**Crystals that contain lead: screening by elastic constant C11**

This record asks which of 10 crystals that contain lead has an elastic constant C11 of 256.7 GPa, to within 7.0 GPa. The elastic constant C11 is calculated for one candidate at a time with PBE in the unnamed plane-wave code.

Earlier calculations give the following values of formation energy for the candidates:

| candidate | formation energy (eV/atom) |
|---|---|
| Ba2ZrPbO6 (P4/mmm) | -2.47 |
| SrPbCl4 (R-3m) | -1.87 |
| HfAl2PbO6 (P4/mmm) | -2.44 |
| Ba2HfPbO6 (P4/mmm) | -2.48 |
| BaPbO3 (cubic perovskite) | -1.65 |
| Ti6GaPb (P-6m2) | -0.17 |
| ZrTi2Pb3O9 (P-3m1) | -2.33 |
| Cd2PbSe2S (P-3m1) | -0.51 |
| Ba2TiPbO6 (P4/mmm) | -2.34 |
| BaNb2PbO6 (P4/mmm) | -2.41 |

Earlier results for crystals that contain lead show that those with a higher formation energy mostly have a lower elastic constant C11, and this guided the choice of candidates.

A first calculation for Ti6GaPb returns 136.9 GPa.

Too low. Moving to a lower formation energy, the search takes BaPbO3, at -1.65 eV/atom, which returns 198.5 GPa.

With the result too low, the next choice is ZrTi2Pb3O9, which has a lower formation energy (-2.33 eV/atom). The calculation gives 236.6 GPa.

The value is below the target, so Ba2HfPbO6 is chosen for its lower formation energy of -2.48 eV/atom. Its result is 251.9 GPa.

The search ends with this crystal, whose result is within the tolerance.